# The elastic constant C12 of crystals with the zinc-blende structure: selecting a candidate with a desired value

Which of 8 crystals with the zinc-blende structure has an elastic constant C12 of 44.06 GPa, to within 0.90 GPa? To answer this, the elastic constant C12 is calculated with PBE+D3 in GPAW for one candidate at a time.

For each candidate, the mean nearest-neighbour distance has been determined in earlier calculations. These values are collected below.

| candidate | mean nearest-neighbour distance (Å) |
|---|---|
| ZnSe | 2.450 |
| GaP | 2.387 |
| HgSe | 2.672 |
| CuBr | 2.444 |
| CdSe | 2.642 |
| AgBr | 2.687 |
| LiBr | 2.509 |
| GaAs | 2.480 |

Previous results for crystals with the zinc-blende structure indicate that the elastic constant C12 is mostly lower where the mean nearest-neighbour distance is larger. This relation informs the selection.

CdSe is calculated first and gives 45.61 GPa. This result is too high, so a crystal with a larger mean nearest-neighbour distance is taken next: HgSe, with a mean nearest-neighbour distance of 2.672 Å. It gives 44.60 GPa. With this value, the crystal meets the target of 44.06 GPa and the search is complete after two runs.